## Control of band gap in PbTiO3 (P4mm) by biaxial strain in the (100) plane

Using Quantum ESPRESSO at the LDA level, we search for the biaxial strain in the (100) plane at which PbTiO3 (P4mm) attains a band gap of 1.94 eV, to within 0.01 eV. The calculations employ structures relaxed in advance with PBE. Runs are available exclusively at -2.4, -1.2, 0, +1.2 and +2.4 %, and no intermediate settings were examined.

An initial run at 0 % yields 1.89 eV.
The value so far is below the target. To establish the direction of change, a second run is made at +1.2 %, returning 1.91 eV.
From a linear estimate through the last two points, the target should lie at roughly +3.0 %. At +2.4 %, the closest available setting, we obtain 1.94 eV.
This value meets the target within the tolerance, and no further calculations are required.

For reference, the complete set of runs is given below in order of execution.

```json
[
  {"strain (%)": 0, "band gap (eV)": 1.89},
  {"strain (%)": 1.2, "band gap (eV)": 1.91},
  {"strain (%)": 2.4, "band gap (eV)": 1.94}
]
```